Selecting a crystal by maximum zone-centre phonon frequency without LO shift from crystals that contain tungsten

Which of 13 crystals that contain tungsten has a maximum zone-centre phonon frequency without LO shift of 688.9 cm⁻¹, within 10.0 cm⁻¹? We calculate the maximum zone-centre phonon frequency without LO shift for one candidate at a time with PET-OMat-S in UPET. Below, each candidate appears with its known mean atomic mass.

```
candidate    structure  mean atomic mass (u)
Co3WSi8           Cmmm                  48.8
Al3WN4            P2/m                  40.1
VCr2WN2           P4mm                  61.1
Ta2Nb2CrWN6        P-6                  72.3
Cr3Al2WC2         P3m1                  52.2
TaCo4W           F-43m                 100.1
Ta2NbWO8          C2/m                  63.9
ZrWSe4          P4/mmm                  98.5
TaW2Si6           C2/m                  79.7
NbCrWSi6          I4mm                  55.3
W3MoSi7Ge           Pm                  76.4
Ta2WSi6           C222                  79.4
Al3RuW            I4mm                  73.2
```

The search draws on earlier results for crystals that contain tungsten, which show that a higher mean atomic mass mostly comes with a lower maximum zone-centre phonon frequency without LO shift.

We start with Cr3Al2WC2, which gives 647.8 cm⁻¹. The result lies below the target. We move to a lower mean atomic mass and take Co3WSi8 (48.8 u), which yields 372.2 cm⁻¹. The result for Co3WSi8 increases the distance to the target, against expectation from its mean atomic mass. The search proceeds with other candidates. Since the value is too low, the next choice is Al3WN4, with a lower mean atomic mass of 40.1 u. The calculation returns 686.7 cm⁻¹. That identifies the crystal in question, which ends the search after three runs.